Target: an electron mean free path at 300 K of 33 nm for MgAg (CsCl type), within 1 nm, set by pressure. Runs use r2SCAN in the unnamed code. Settings other than 0, 5, 10 and 15 GPa are not available.

At 0 GPa, the first result is 26 nm. The first run used an extreme setting and gave a value that is too low, which leaves settings on one side only. The next is 10 GPa, giving 33 nm. The target 33 nm is met within the tolerance, which ends the search after two runs.